Searching crystals that contain lutetium for a target maximum zone-centre phonon frequency without LO shift

The task is to find, among 10 crystals that contain lutetium, the one with a maximum zone-centre phonon frequency without LO shift of 499.5 cm⁻¹ within 20.0 cm⁻¹. Calculations with SevenNet-l3i5+D3(BJ) in SevenNet 0.13.0 treat the candidates one by one.

Earlier calculations provide the bulk modulus of every candidate. The table shows these values.

| candidate | structure | bulk modulus (GPa) |
|---|---|---|
| LuScO3 | R3m | 162 |
| LuNbSi2O8 | I-4m2 | 225 |
| LaLuAl2O6 | P4/mmm | 206 |
| LuScBr2O2 | P4mm | 45 |
| LuYTa2O8 | C2 | 159 |
| LuScO3 | R-3c | 137 |
| LuScNi2Sb2 | R3m | 121 |
| LuAl3O6 | R-3 | 200 |
| LuScF6 | P-3m1 | 98 |
| LuAlGa2S6 | R3 | 87 |

Earlier results for crystals that contain lutetium show that those with a higher bulk modulus mostly have a higher maximum zone-centre phonon frequency without LO shift. This guides the choice of candidates.

The search starts with LaLuAl2O6, whose maximum zone-centre phonon frequency without LO shift comes out at 847.0 cm⁻¹.

Since the value lies above the target, the search picks LuScNi2Sb2, whose bulk modulus of 121 GPa is lower. It gives 230.8 cm⁻¹.

A straight line through the last two results puts the target at a bulk modulus of about 158 GPa. Among the remaining candidates, LuYTa2O8 comes nearest (159 GPa) and gives 803.7 cm⁻¹.

A linear estimate from the last two results places the target near a bulk modulus of 139 GPa. The closest candidate left is LuScO3 (R-3c), at 137 GPa, which yields 631.5 cm⁻¹.

The search ends without a match. The results so far and the rule that guides the search place the wanted crystal at a bulk modulus between 121 GPa and 137 GPa, but no untried candidate falls in that range. The closest result belongs to LuScO3 (R-3c), at 631.5 cm⁻¹.